Finding the pressure that gives TaSiSnC (Pmm2) a chosen change in volume per atom

Our question: at what pressure does the change in volume per atom of TaSiSnC (Pmm2) reach -2.31 %, within 0.30 %? We answer it with PBE calculations in CP2K. Runs are possible at 2.5, 5, 7.5 and 10 GPa, and at no other setting.

We begin with a run at 5 GPa. It returns -3.96 %. The value is below the target. With a single point we cannot yet see the direction. We try 7.5 GPa. The result is -5.63 %. A linear estimate gives about 2.5 GPa. We pick 2.5 GPa, the closest available setting. The run gives -2.10 %. The result lies within the tolerance. The search is over after three runs.